**Search of crystals that contain boron for a given maximum zone-centre phonon frequency without LO shift**

Target: maximum zone-centre phonon frequency without LO shift of 1536.5 cm⁻¹, tolerance 30.0 cm⁻¹, among 13 crystals that contain boron. Maximum zone-centre phonon frequency without LO shift is computed per candidate, using PBE+D4 in CP2K.

Volume per atom of the candidates, from earlier calculations:

```
candidate          volume per atom (Å³)
GaBAsN (P-6m2)                    15.52
InBSbAs (Pmm2)                    23.01
AlBSbAs (P3m1)                    20.55
AlBAsN (P-6m2)                    14.85
AlBBiAs (P3m1)                    21.86
Al3BSb2As2 (Amm2)                 23.24
AlBAs2 (P-6m2)                    21.33
InBAsN (P-6m2)                    17.92
B4PN3 (Imm2)                      10.43
B2SbAs (P-4m2)                    15.74
AlBP2 (P-6m2)                     19.19
GaBPN (P3m1)                      11.77
AlBN2 (P-6m2)                     11.93
```

The choice follows a trend seen before in crystals that contain boron. A larger volume per atom there mostly means a lower maximum zone-centre phonon frequency without LO shift.

Run 1, GaBPN: 879.0 cm⁻¹. This lies below the target. A crystal with a smaller volume per atom is tried next: B4PN3, at 10.43 Å³. The result is 1532.9 cm⁻¹. B4PN3 gives 1532.9 cm⁻¹. Target met after two runs.